## Adjustment of biaxial strain in the (0001) plane to reach a specified volume per atom for ScInN2 (R-3m)

The biaxial strain in the (0001) plane at which the volume per atom of ScInN2 (R-3m) reaches 11.706 Å³, within 0.030 Å³, is determined from PBEsol calculations performed with the unnamed code. No settings other than -1.6, -0.8, 0, +0.8 and +1.6 % were available for the calculations.

The first run, at -1.6 %, gives 11.572 Å³. 0 % was tried next, because the value so far was too low and stretching a crystal usually gives it more volume. It gave 11.843 Å³. From a straight line through the two most recent results, the target is expected at about -0.81 %. At -0.8 %, the nearest available setting, 11.707 Å³ is obtained. With this value, the target of 11.706 Å³ is reached within the tolerance after three runs, and the search was stopped.

The calculations described above are collected below, ordered as they were performed.

```
strain (%)  volume per atom (Å³)
-1.6                      11.572
0                         11.843
-0.8                      11.707
```